Among 9 crystals of three elements, I searched for a shear modulus of 45 GPa within 4 GPa, running PBE+D3(BJ) in VASP 6.6.1 for one candidate at a time. For reference, here is the mean nearest-neighbour distance of every candidate, taken from earlier calculations:

```
candidate,mean nearest-neighbour distance (Å)
IrAsI (P3m1),2.56
AlHO2 (Pnnm),1.39
CrMoS4 (P-6m2),2.34
Ga2SeS (P-3m1),2.41
BiIO (P4/nmm),2.69
ScGaO3 (P3m1),1.93
Bi2Te2Se (R3m),3.02
B2PN (Cm),1.61
Mg2Br3Cl (P2/m),2.60
```

Earlier results for crystals of three elements show that those with a larger mean nearest-neighbour distance mostly have a lower shear modulus. That guides the choice here. AlHO2 first: 161 GPa. That is above target. Next is Mg2Br3Cl, with a larger mean nearest-neighbour distance of 2.60 Å. Result: 12 GPa. Linear estimate from the last two points: mean nearest-neighbour distance about 2.33 Å. Nearest candidate left: CrMoS4 at 2.34 Å. Result: 44 GPa. This crystal meets the target within the tolerance. Total: three runs.